## The lattice parameter a of MgGeO3 (I4/mcm) as a function of pressure

In this example, runs with SevenNet-l3i5 in SevenNet are made at different settings of pressure until the lattice parameter a of MgGeO3 (I4/mcm) lies within 0.005 Å of 5.107 Å. The admissible settings are 0, 2.5, 5, 7.5 and 10 GPa, and no values between them are computed.

At 0 GPa, the starting point, the result is 5.181 Å. The current value is too high, and pressure usually shortens the lattice parameters. Accordingly, 2.5 GPa is chosen next. It gives 5.154 Å. A straight line through the last two points puts the target near 6.9 GPa. We run at 7.5 GPa, the nearest available setting, and obtain 5.106 Å. The target is reached within the tolerance after three runs, and the search ends here.

For reference, the runs described so far are listed below in chronological order.

```
pressure (GPa)  a (Å)
0               5.181
2.5             5.154
7.5             5.106
```